The formation energy of crystals that contain tungsten and the choice of a crystal

Among 12 crystals that contain tungsten, we look for one whose formation energy is -0.3784 eV/atom, to within 0.0900 eV/atom. Each candidate is calculated in turn with PBEsol, using SIESTA.

For every candidate the mean atomic mass is already known, and the table below lists it.

\begin{tabular}{lrr}
\hline
candidate & structure & mean atomic mass (u) \\
\hline
NbWO5 & I4mm & 50.96 \\
WGe2 & I4/mmm & 109.70 \\
Ag2WO4 & spinel & 66.23 \\
Li12WMoN8 & P-4m2 & 21.60 \\
TaW2Si6 & Fmmm & 79.68 \\
TaW2Mo & F-43m & 161.15 \\
K2WCl6 & Fm-3m & 52.75 \\
WMoSi4 & Cmmm & 65.36 \\
ZrTa4W3C8 & R3m & 91.41 \\
V3WP4 & P-3m1 & 57.57 \\
Zr2WSiO8 & R3m & 43.53 \\
CsW2O6 & Fd-3m & 66.29 \\
\hline
\end{tabular}

In earlier results for crystals that contain tungsten, the crystals whose mean atomic mass is higher mostly have a formation energy that is higher. This trend guides the choice.

1. Starting with Li12WMoN8, we find a formation energy of -0.9721 eV/atom.
2. Since the value is too low, the next candidate is NbWO5, with a higher mean atomic mass of 50.96 u. Its result is -2.2722 eV/atom.
3. Against expectation, NbWO5 ends up further from the target. The mean atomic mass is a guide, not a law, and the search continues. To bring the value up, we move to a higher mean atomic mass and take WGe2, at 109.70 u. The calculation gives 0.0171 eV/atom.
4. The two latest results, taken on a straight line, point to a mean atomic mass of roughly 99.55 u. We choose ZrTa4W3C8, whose mean atomic mass of 91.41 u is the nearest remaining, and obtain -0.4282 eV/atom.

Its result lies within the tolerance of the target, so this is the crystal sought, found after four runs.